Looking through crystals that contain antimony for a set minimum direct gap

Which of 14 crystals that contain antimony has a minimum direct gap of 1.291 eV, within 0.100 eV? The minimum direct gap is calculated with HSE06@PBE in GPAW, one candidate at a time. The atomic positions and cells come from an earlier relaxation with r2SCAN.

Before any calculation, the mean atomic mass of every candidate is at hand:

| candidate | mean atomic mass (u) |
|---|---|
| K2TaSbO6 (P4/mmm) | 47.7 |
| Al2In3Sb5 (C2) | 100.7 |
| AlGa3Sb4 (Cm) | 90.4 |
| Ge2Sb2Te4Se (Cm) | 108.7 |
| KSbS2 (C2/c) | 56.2 |
| Y2Mg3Sb4 (P-43m) | 82.0 |
| K3Sb (Fm-3m) | 59.8 |
| NaSbN2 (R-3m) | 43.2 |
| Al3SbAsP (P3m1) | 51.4 |
| NaSbF4 (R-3m) | 36.8 |
| Al2In2SbAs3 (Pm) | 78.8 |
| Na3Sb (P6_3/mmc) | 47.7 |
| CsLaSb2O7 (P4/mmm) | 57.0 |
| Sr2AlSbO6 (Fm-3m) | 42.0 |

The choice of candidates draws on a trend seen in crystals that contain antimony. There, a higher mean atomic mass mostly goes with a smaller minimum direct gap.

1. We start with K2TaSbO6. The calculation gives 3.135 eV.
2. That is too high, so the next candidate should have a higher mean atomic mass. The choice is Al2In2SbAs3, whose mean atomic mass is 78.8 u. It gives 1.015 eV.
3. This is below the target. A candidate with a lower mean atomic mass should help, and K3Sb has one, at 59.8 u. Its result is 1.353 eV.

That result is close enough to the target of 1.291 eV. The search ends with this crystal.